The question for Ti (P6/mmm) is at which pressure its lattice parameter a reaches 4.5459 Å, within 0.0070 Å. I am answering it with CHGNet 0.3.0 calculations in the chgnet package. I can only run calculations at the following settings: 0, 3, 6 and 12 GPa.

I started at 0 GPa, which gives 4.6183 Å. The value so far was too high. Since pressure usually shortens the lattice parameters, I moved to 6 GPa, on the side this points to, and obtained 4.5445 Å. That is close enough to the target of 4.5459 Å, and the search ends here.